Screening crystals that contain tin by Fermi velocity

Question: which of 15 crystals that contain tin has a Fermi velocity of 7.379 ×10⁵ m/s, within 0.200 ×10⁵ m/s? The Fermi velocity is calculated with rev-vdW-DF2 in VASP, one candidate at a time. From earlier calculations, the candidates have the following mean nearest-neighbour distances:

| candidate | structure | mean nearest-neighbour distance (Å) |
|---|---|---|
| SnPbSbH | Amm2 | 2.72 |
| ZnSnTe2 | P4mm | 2.84 |
| NbSiSnC | Pmm2 | 2.14 |
| SnS | NiAs type | 2.93 |
| SnTeSe | P3m1 | 2.93 |
| ZnSnS2 | P4mm | 2.51 |
| FeRu2Sn | Heusler | 2.68 |
| HgSnTeSe | R3m | 2.99 |
| NbSiSnC | R3m | 2.17 |
| ZrSiSnC | R3m | 2.23 |
| GeSnTe2 | P4mm | 2.99 |
| TaGeSnC | P3m1 | 2.28 |
| TaSiSnC | R3m | 2.16 |
| VSiSnC | R3m | 2.17 |
| TiGeSnC | R3m | 2.24 |

Since earlier results for crystals that contain tin mostly pair a larger mean nearest-neighbour distance with a higher Fermi velocity, the search is guided by the mean nearest-neighbour distance.

Starting with VSiSnC, the calculation gives 2.279 ×10⁵ m/s. To raise the result, the next crystal has a larger mean nearest-neighbour distance: HgSnTeSe, 2.99 Å, giving 7.455 ×10⁵ m/s. The search is over: this is the crystal sought. Total: two runs.